## TiWN2 (P3m1): strain along [1-100] under uniaxial stress required for a target volume per atom

For TiWN2 (P3m1), the aim is a volume per atom of 11.770 Å³, within 0.005 Å³, by adjusting the strain along [1-100] under uniaxial stress. Each run is calculated with PBEsol in VASP. No settings other than -0.8, 0, +0.8 and +1.6 % were accessible to the calculations.

Starting at 0 %, the result is 11.731 Å³. The result is too low, and because stretching a crystal usually gives it more volume, the search moves to +1.6 %, where the value is 11.780 Å³. The target lies between the results at 0 % and +1.6 %, so the next run is at +0.8 %, between them. It gives 11.756 Å³. The search ends without a match. The settings +0.8 % and +1.6 % are neighbours whose results bracket the target of 11.770 Å³, though both miss the tolerance. The closest result is that of +1.6 %, at 11.780 Å³, and a linear estimate puts the target at about +1.27 %.

The table below summarizes every run, arranged in the sequence in which it was performed.

```
strain (%)  volume per atom (Å³)
0                         11.731
1.6                       11.780
0.8                       11.756
```